Here the search runs over 11 films that contain indium, seeking an ionisation energy of 5.552 eV within 0.040 eV. We compute one candidate at a time, with r2SCAN in VASP. Structural relaxation was carried out earlier with PBE and not repeated for these calculations.

The following table collects the band gap of the candidates, as found in earlier calculations.

| candidate | crystal structure | film | band gap (eV) |
|---|---|---|---|
| GaInSbP(11-20) | P3m1 | 4.3 Å | 1.648 |
| GaInAsN(11-20) | P3m1 | 3.7 Å | 1.626 |
| AgInTe2(110) | I-42d | 9.3 Å | 1.276 |
| AlIn2P3(10-10) | P-3m1 | 6.6 Å | 0.310 |
| AlIn2AsP2(100) | Imm2 | 8.3 Å | 1.780 |
| AlInAsP(11-20) | R3m | 10.3 Å | 1.196 |
| In2Se3(100) | Imm2 | 10.4 Å | 1.451 |
| AlIn4As4P(11-20) | R3m | 6.4 Å | 0.811 |
| GaIn2Sb3(100) | I-4m2 | 9.2 Å | 0.705 |
| LiInTe2(110) | I-42d | 9.2 Å | 2.031 |
| AlGa2In3N6(10-10) | P31m | 10.1 Å | 1.108 |

Among films that contain indium, a larger band gap has mostly gone together with a higher ionisation energy in earlier results, and we use this to choose.

We start with AlIn4As4P(11-20), whose ionisation energy comes out as 5.311 eV. To bring the value up, we pick AlGa2In3N6(10-10), whose band gap of 1.108 eV is larger. This yields 5.557 eV. This result is within the tolerance of the target value, so the search stops, having needed two runs.